The question is which of 12 crystals of two elements has a mean nearest-neighbour distance of 2.21 Å, to within 0.03 Å. We answer it with revPBE calculations in Quantum ESPRESSO, one candidate at a time.

The table collects the mean atomic mass of the candidates, which we know before starting.

```
candidate           mean atomic mass (u)
CoSi (P2_13)                        43.5
InSb (wurtzite)                    118.3
CoSi (CsCl type)                    43.5
Nb3Os (Pm-3n)                      117.2
NiRu2 (fluorite)                    86.9
Ge3C (P-4m2)                        57.5
FePt3 (Cu3Au type)                 160.3
SiO2 (P4_12_12)                     20.0
ZnO (zinc blende)                   40.7
Fe3Pt (Cu3Au type)                  90.7
NbB2 (P6/mmm)                       38.2
BAs (zinc blende)                   42.9
```

Earlier results for crystals of two elements show that those with a higher mean atomic mass mostly have a larger mean nearest-neighbour distance, and this trend guides the choice among the candidates.

We start with BAs, whose mean nearest-neighbour distance comes out at 2.09 Å. Being below the target, this points to a crystal with a higher mean atomic mass, and Ge3C, at 57.5 u, yields 2.20 Å. This crystal meets the requirement, and no further candidates need checking.